We look for the thickness of a film with (001) faces that brings the surface energy of TiAl (C2/m) to 2.487 J/m² (tolerance 0.010 J/m²), using PBEsol in GPAW 26.7.0. Runs are possible only at 4.3, 8.6, 13 and 17.3 Å.

At 8.6 Å, the first result is 2.330 J/m². The result falls short of the target. With one run the direction is unknown, so the next run uses 4.3 Å, which gives 2.228 J/m². The last step went the wrong way, so the next run lies on the other side, at 17.3 Å. It gives 2.489 J/m². The result is close enough to the target of 2.487 J/m². The search stops here.